Using PBEsol in Quantum ESPRESSO 7.5, we look for the biaxial strain in the (111) plane that brings the density of AlNi (CsCl type) to 5.936 g/cm³, within 0.020 g/cm³. You may choose only among 0, +1.5, +3 and +4.5 %, since no other settings can be run.

The first run, at 0 %, gives 6.063 g/cm³. At this point the value is too high. It is known that stretching a crystal usually lowers its density, so the search moves to +1.5 %. The result there is 5.928 g/cm³. This meets the tolerance, and the search finishes.